Selecting crystals that contain cadmium by effective electron mass

Among 12 crystals that contain cadmium, the one sought has an effective electron mass of 0.414 mₑ, allowing 0.010 mₑ. Its effective electron mass is obtained candidate by candidate with PBE in SIESTA 5.4.2.

From earlier calculations, the band gap of every candidate is already known:

| candidate | structure | band gap (eV) |
|---|---|---|
| TiCd2SnO6 | R3 | 1.87 |
| ZnAl2Ga2CdO8 | C2/m | 1.58 |
| ZnCd3Se4 | P3m1 | 0.74 |
| CdZnS2 | P3m1 | 1.45 |
| HfCd2SiN4 | Pc | 1.39 |
| CdSiO3 | Pmn2_1 | 1.71 |
| Sc2CdO4 | spinel | 2.74 |
| ZnCd3Hg2Te6 | P3m1 | 0.30 |
| CdHgW2O8 | P2 | 2.40 |
| MgZnCd2O4 | Pm | 0.57 |
| ZnCdTe2 | P-4m2 | 0.91 |
| TaCd2BiO6 | R-3 | 2.01 |

For crystals that contain cadmium, earlier results show that the effective electron mass is mostly larger where the band gap is larger. This rule guides which candidate comes next.

1. ZnCdTe2 comes first. Its effective electron mass is 0.074 mₑ.
2. With the result too low, CdSiO3 is chosen for its larger band gap of 1.71 eV. It returns 0.416 mₑ.

That value meets the target of 0.414 mₑ, so this crystal is the one looked for.